**Matching a desired change in volume per atom within a set of lead-doped crystals**

The question here is which of 13 lead-doped crystals has a change in volume per atom of 4.57 %, within 0.10 %. The change in volume per atom is calculated one candidate at a time with PBEsol in the unnamed plane-wave code.

Previous calculations have established the distance to the site's neighbours of each candidate. These values are collected here.

| candidate | crystal structure | defect | mean distance to neighbours (Å) |
|---|---|---|---|
| Ca2Co2O5 | Pbam | Pb-doped, cell of 36 atoms | 2.185 |
| ZnIn2Se4 | I-4 | Pb-doped, −1% biaxial strain in the (001) plane, cell of 35 atoms | 2.794 |
| Sr2HfRuO6 | I4/m | Pb-doped, cell of 30 atoms | 2.844 |
| AlGa2In3N6 | Cm | Pb-doped, cell of 36 atoms | 2.189 |
| AlGaIn2As2P2 | Fmm2 | Pb-doped, cell of 32 atoms | 2.719 |
| Al3Rh2Ru | P4/mmm | Pb-doped, cell of 24 atoms | 2.666 |
| SmCu4Ag | F-43m | Pb-doped, cell of 24 atoms | 3.033 |
| CdSiP2 | I-42d | Pb-doped, cell of 40 atoms | 2.780 |
| MoP | WC type | Pb-doped, cell of 36 atoms | 2.635 |
| ScN | zinc blende | Pb-doped, cell of 32 atoms | 2.340 |
| Li2NbBiO6 | R3 | Pb-doped, cell of 70 atoms | 2.258 |
| In | I4/mmm | Pb-doped, cell of 27 atoms | 3.338 |
| In3Sb2P | P3m1 | Pb-doped, cell of 24 atoms | 2.906 |

For lead-doped crystals, previous results indicate that the change in volume per atom is mostly smaller where the distance to the site's neighbours is larger. This trend is used to choose candidates.

We start with Pb-doped Al3Rh2Ru, which gives 3.30 %. Since the value is too low, the next candidate is Pb-doped ScN, with a smaller distance to the site's neighbours of 2.340 Å. Its result is 2.04 %. Against expectation, the result for Pb-doped ScN is further off. The distance to the site's neighbours is only a rough guide, and the search proceeds. To bring the value up, we go to a smaller distance to the site's neighbours. The candidate Pb-doped Ca2Co2O5, at 2.185 Å, gives 4.57 %. This crystal is the one sought, and the search ends with three runs in total.